Which of 9 films that contain lithium reaches an ionisation energy of 6.27 eV? A deviation of up to 0.10 eV is accepted. The candidates are calculated one after the other, using PBEsol in VASP. The mean nearest-neighbour distance of each candidate is known from earlier calculations. The values are listed below.

```
candidate       crystal structure                     film  mean nearest-neighbour distance (Å)
Na4Li2S3(111)                   –  11 Å, Li at the surface                                 2.77
Li2HfF6(10-10)              P-31m                    8.6 Å                                 1.94
Li2GeO3(110)               Cmc2_1                    9.5 Å                                 1.78
LiBO2(010)                 P2_1/c                    4.4 Å                                 1.40
Li3Ag2Br5(001)                  –  14 Å, Ag at the surface                                 2.71
Li2SiO3(110)               Cmc2_1                   14.0 Å                                 1.71
LiSnSb(100)                Cmc2_1                    6.4 Å                                 2.86
LiInO2(11-20)                R-3m                    7.9 Å                                 2.03
NaLiCl2(110)                    –   7 Å, Na at the surface                                 2.54
```

Guide for the search: earlier results for films that contain lithium. In these, the ionisation energy is mostly lower where the mean nearest-neighbour distance is larger.

LiInO2(11-20) is calculated first. It gives 5.37 eV. The last result is too low. A crystal with a smaller mean nearest-neighbour distance is next. This is Li2SiO3(110), with a mean nearest-neighbour distance of 1.71 Å. It gives 5.87 eV. The last two results define a straight line. It reaches the target near a mean nearest-neighbour distance of 1.45 Å. LiBO2(010) is the nearest candidate left, at 1.40 Å. It gives 7.46 eV. After three runs, the search is closed without a result. By the guiding rule and the values obtained, the wanted crystal should have a mean nearest-neighbour distance between 1.40 Å and 1.71 Å. No remaining candidate has a mean nearest-neighbour distance in that range. The nearest value came from Li2SiO3(110), at 5.87 eV.